Here the goal is a surface energy of 1.296 J/m², to within 0.030 J/m², and the candidates are 10 films that contain gallium. Using LDA in VASP 6.6.1, we calculate them one at a time. We can start from earlier results, which give the following values of mean nearest-neighbour distance for the candidates.

```json
[
  {"candidate": "AlGaPN(11-20)", "crystal structure": "P3m1", "film": "3.5 Å", "mean nearest-neighbour distance (Å)": 1.964},
  {"candidate": "InGaZnO4(11-20)", "crystal structure": "R3m", "film": "6.6 Å", "mean nearest-neighbour distance (Å)": 1.918},
  {"candidate": "GaAlP2(11-20)", "crystal structure": "P3m1", "film": "5.7 Å", "mean nearest-neighbour distance (Å)": 2.312},
  {"candidate": "GaInSb2(11-20)", "crystal structure": "R3m", "film": "4.4 Å", "mean nearest-neighbour distance (Å)": 2.633},
  {"candidate": "GaTlSe2(100)", "crystal structure": "I4/mcm", "film": "3.9 Å", "mean nearest-neighbour distance (Å)": 2.604},
  {"candidate": "Al2Ga2InP5(100)", "crystal structure": "Imm2", "film": "5.8 Å", "mean nearest-neighbour distance (Å)": 2.354},
  {"candidate": "Al2Ga2InAs5(010)", "crystal structure": "Imm2", "film": "6.1 Å", "mean nearest-neighbour distance (Å)": 2.456},
  {"candidate": "SmGa2Pd2(100)", "crystal structure": "I4/mmm", "film": "4.1 Å", "mean nearest-neighbour distance (Å)": 2.555},
  {"candidate": "Al3GaAsP3(11-20)", "crystal structure": "R3m", "film": "7.8 Å", "mean nearest-neighbour distance (Å)": 2.333},
  {"candidate": "Al2GaInO6(10-10)", "crystal structure": "P-3m1", "film": "10.9 Å", "mean nearest-neighbour distance (Å)": 1.878}
]
```

Previous results give us a rule of thumb for films that contain gallium. When their mean nearest-neighbour distance is larger, their surface energy is mostly lower, and this guides the choice. Our first calculation, for Al2Ga2InP5(100), gives 1.035 J/m². Since the value falls short, we look for a smaller mean nearest-neighbour distance and choose GaAlP2(11-20), with 2.312 Å. Its result is 1.003 J/m². With GaAlP2(11-20), the value moved away from the target rather than toward it. The mean nearest-neighbour distance is a guide, not the whole answer, so we carry on. Since the value falls short, we look for a smaller mean nearest-neighbour distance and choose AlGaPN(11-20), with 1.964 Å. Its result is 0.592 J/m². AlGaPN(11-20) breaks the rule of thumb. Its result lies further from the target, which shows that the mean nearest-neighbour distance alone does not decide the outcome. Since the value falls short, we look for a smaller mean nearest-neighbour distance and choose Al2GaInO6(10-10), with 1.878 Å. Its result is 1.354 J/m². A linear estimate from the last two results points to a mean nearest-neighbour distance near 1.885 Å. Of those still untested, InGaZnO4(11-20) is closest at 1.918 Å, and it comes out at 1.291 J/m². That settles it: this crystal is the one we were after.